Among 11 crystals of three elements, the one with a volume per atom of 24.12 Å³ is to be found, to within 0.80 Å³. The candidates are calculated one at a time in VASP with PBEsol. The table below gives the known mean atomic mass of all candidates.

| candidate | structure | mean atomic mass (u) |
|---|---|---|
| VPbS3 | cubic perovskite | 71 |
| Mg4GaSb | R-3m | 48 |
| Li2Sn2O5 | Ccc2 | 37 |
| LiInS2 | I-42d | 46 |
| Zr4Al3C6 | P6_3/mmc | 40 |
| Cd2Hg5Te7 | R3m | 151 |
| ScIn3C3 | P6_3/mmc | 61 |
| GaTlTe2 | I4/mcm | 132 |
| NaFeS2 | P4_12_12 | 36 |
| KPbSb | P4/nmm | 123 |
| Cd4HgS5 | R3m | 81 |

The choice of candidates can be guided by earlier results for crystals of three elements. In those, the volume per atom was mostly larger when the mean atomic mass was higher.

The calculation is first made for NaFeS2, giving 21.03 Å³. The result lies below the target. For this reason Mg4GaSb is taken next, as its mean atomic mass is higher (48 u). A value of 23.94 Å³ is obtained. With this crystal the target is reached, so no further candidates need to be calculated.